For MnFe2 (CdI2 type), the volume per atom should reach 9.575 Å³, within 0.030 Å³. The biaxial strain in the (0001) plane needed is found with LDA in VASP. Calculations are available only at -4.5, -3, -1.5 and 0 %.

At -4.5 %, the first run gives 9.144 Å³.

-1.5 % comes next and gives 9.561 Å³. It was chosen because the value so far is too low and stretching a crystal usually gives it more volume.

This meets the target of 9.575 Å³ within the tolerance after two runs.